In this part we want to find which of 12 crystals that contain tin has a shear modulus of 67 GPa, within 2 GPa. The shear modulus is calculated for one candidate at a time with PBE+D3 in CP2K. Here are the mean nearest-neighbour distances of all the candidates, as found in earlier calculations.

```
candidate	mean nearest-neighbour distance (Å)
GeSn3C2 (Imm2)	2.29
LaSn3 (Cu3Au type)	3.40
ZnSnN2 (P-4m2)	2.08
ZnSnSeC (I2_12_12_1)	2.23
SnS2 (CdI2 type)	2.61
Sn4SeS7 (P3m1)	2.62
SiSnC2 (P6_3mc)	1.96
SnPbBr6 (R3)	2.73
ZnSnBr6 (R3)	2.65
Sn2TeSeS2 (P3m1)	2.72
Ge9Sn (Imm2)	2.51
SnS2 (I-42d)	2.44
```

Among crystals that contain tin, earlier results show that a lower shear modulus is mostly found where the mean nearest-neighbour distance is larger. This guided our choice. The first candidate is ZnSnSeC, and its shear modulus comes out as 37 GPa. This is lower than we want, so we went to SiSnC2, whose mean nearest-neighbour distance of 1.96 Å is smaller. We get 123 GPa. A straight line through the last two results puts the target at a mean nearest-neighbour distance of about 2.14 Å. Of the candidates left, ZnSnN2 comes nearest (2.08 Å), and it gives 66 GPa. So this is the crystal we were looking for.